Using PET-MAD-S 1.6+D3(BJ) in UPET 0.3.1, I searched for the biaxial strain in the (001) plane at which Ca3PCl3 (Pm-3m) has an in-plane stress of 1.828 GPa, to within 0.400 GPa. The available runs cover -3, -1.5, +1.5 and +3 % and nothing in between.

The run at +3 % comes out at 2.853 GPa. At this point the value was too high, and it is known that more stretching needs more tensile stress. Following that, I tried +1.5 %, which gave 1.570 GPa.

That is close enough, so no further runs were needed. By interpolation between runs, the value would be exactly 1.828 GPa at about +1.80 %.